Dependence of the maximum zone-centre phonon frequency without LO shift of SiGe3O8 (Cmmm) on biaxial strain in the (100) plane

For SiGe3O8 (Cmmm), the biaxial strain in the (100) plane was sought at which the maximum zone-centre phonon frequency without LO shift equals 796 cm⁻¹ to within 2 cm⁻¹, using VASP with PBE. Of all conceivable settings, runs are possible only at 0, +0.5, +1 and +1.5 %.

At +0.5 %, the first calculation yielded 807 cm⁻¹.

A value above the target was obtained, and one run alone gives no direction, so +1.5 % was tried next, with the result 791 cm⁻¹.

A straight line through the last two runs reaches the target at about +1.19 %. The nearest available setting, +1 %, gave 799 cm⁻¹.

It was found that 796 cm⁻¹ falls between the results for +1 % and +1.5 %, which are neighbouring settings, while neither result is within the tolerance. The search was therefore ended without a match. +1 % is the closest, at 799 cm⁻¹. A linear estimate places the target at about +1.19 %.